The aim here is to find the share of Se replaced by S at which the lattice parameter b of SnTeSe (single layer) reaches 6.789 Å, within 0.009 Å. This is done with calculations using PBE in GPAW. It should be kept in mind that runs are possible only at 0, 25, 50, 75 and 100 %.

At 0 %, the first calculation gives 6.943 Å. Since the first result was too high and it came from the setting at the very end of the range, the search had to move in the only direction left. This led to 50 %, which gave 6.865 Å. Following a straight line through the last two points, the target should be reached at about 99 %. At 100 %, the closest setting available, the result is 6.772 Å. Since the target falls between the values at 50 % and 100 %, a run is made at 75 %, which lies in between. This gives 6.818 Å. In the end, no setting meets the tolerance. The target of 6.789 Å is bracketed by the neighbouring settings 75 % and 100 %, of which 100 % is closer, giving 6.772 Å. If the result changes linearly between them, the target would be reached at about 91 %.